This search looks for the pressure that brings the volume per atom of ZrGeO4 (Cmmm) to 10.99 Å³, within 0.01 Å³, using PBEsol in VASP. Calculations are available at 0, 1.5, 3, 4.5 and 6 GPa and at no other settings.

Starting at 0 GPa: 11.13 Å³. Pressure lowers the volume per atom. With the current value too high, that points to 3 GPa, which gives 10.99 Å³. Target reached within the tolerance after two runs, so no further runs are needed.